Task: find the biaxial strain in the (0001) plane at which the minimum direct gap of La4Zr3O12 (R-3) reaches 4.617 eV, within 0.020 eV. Calculations with SCAN in VASP 6.6.1 answer this. Structures come from an earlier relaxation with PBEsol. At -1, -0.5, 0, +0.5 and +1 % a run is possible, and at no other setting.

The first run, at 0 %, gives 4.475 eV. The value falls short of the target. To find the direction, a second run is made at +0.5 %. Result: 4.362 eV. By a linear estimate, the target lies near −0.63 %. The next run uses the nearest setting, −0.5 %, and returns 4.563 eV. The last two results, joined by a straight line, point to about −0.77 %. At −1 %, the closest setting, the value is 4.613 eV. Close enough to 4.617 eV. The search stops after four runs.